# Data on crystals that contain zirconium: selection by effective hole mass

A crystal with an effective hole mass of 0.33 mₑ, to within 0.01 mₑ, is to be found among 10 crystals that contain zirconium. Each candidate is calculated in turn with PBE+D3(BJ) in GPAW 26.7.0.

Values of the band gap from earlier calculations are given below for all candidates.

```
candidate           band gap (eV)
ZrPI (P3m1)                  1.39
ZrHf2Se2S4 (P3m1)            0.42
Zr4SeS7 (P3m1)               0.33
ZrHf3Se4S4 (P3m1)            0.48
Zr2Sn3Se5S5 (P3m1)           0.37
ZrHfI8 (P2)                  1.76
ZrPtS4 (P2/m)                0.57
ZrHf2S6 (C2/m)               0.76
ZrHf2S6 (P-3m1)              0.74
ZrHf2SeS5 (Cm)               0.67
```

Among crystals that contain zirconium, a larger band gap has mostly been found together with a larger effective hole mass in earlier results, and the selection was guided accordingly. The first candidate is ZrHfI8, and its effective hole mass comes out as 0.64 mₑ. The last value lies above the target. Moving to a smaller band gap, ZrPI (1.39 eV) is calculated, and 1.06 mₑ is obtained. With ZrPI, the search moves away from the target, contrary to the rule of thumb. The band gap is therefore not decisive on its own. The search is continued. Since the value is too high, a candidate with a smaller band gap is chosen. Zr4SeS7 (0.33 eV) gives 0.31 mₑ. A straight line through the last two results puts the target at a band gap of about 0.36 eV. Of the remaining candidates, Zr2Sn3Se5S5 comes closest with 0.37 eV, and it gives 0.33 mₑ. The target of 0.33 mₑ is matched within the tolerance by this crystal, and the search was closed after four runs.